### Finding the biaxial strain in the (001) plane that gives LaP (rock salt) the wanted volume per atom

The goal is a volume per atom of 25.54 Å³ for LaP (rock salt), within 0.10 Å³. We vary the biaxial strain in the (001) plane and calculate each setting with PBE+D3(BJ) in CP2K. We can run the calculations only at -3, -1.5, 0, +1.5 and +3 %.

We begin with 0 %, which gives 26.99 Å³. With the value too high, we turn to -3 %, because stretching a crystal usually gives it more volume. This run gives 25.60 Å³. This meets the target of 25.54 Å³ within the tolerance, which ends the search after two runs.